This search looks for the biaxial strain in the (110) plane at which the density of Si2GeSn (P-4m2) equals 4.239 g/cm³, with a tolerance of 0.005 g/cm³. The calculations are done with PBEsol in GPAW. Results can be obtained at -1, -0.5, 0, +0.5 and +1 %, but not at intermediate settings.

Starting at 0 %, the calculation returns 4.266 g/cm³. The value so far is too high. Since stretching a crystal usually lowers its density, the next setting is +1 %. It gives 4.217 g/cm³.

By a linear estimate from the two most recent runs, the target lies at about +0.55 %. At +0.5 %, the nearest available setting, the result is 4.241 g/cm³. The target was 4.239 g/cm³. This result is within the tolerance, so no further run is needed.